Task: find the share of In replaced by Ga at which the mean nearest-neighbour distance of In4TeSeS2 (P3m1) reaches 2.51 Å, within 0.01 Å. Calculations with PBE+D3(BJ) in VASP. Runs are available only at 0, 37.5, 62.5, 75 and 100 %.

Initial setting 0 %, result 2.65 Å. Result of the first run is above the target. That run already sat at the limit of the range, so the search can only move one way. 37.5 % gives 2.58 Å. A line through the last two results gives about 75 %. Nearest setting is 75 %, result 2.51 Å. The result is close enough to 2.51 Å. Search ends.

Summary of all runs above, oldest first:

\begin{tabular}{lr}
\hline
share replaced (\%) & mean nearest-neighbour distance (Å) \\
\hline
0 & 2.65 \\
37.5 & 2.58 \\
75 & 2.51 \\
\hline
\end{tabular}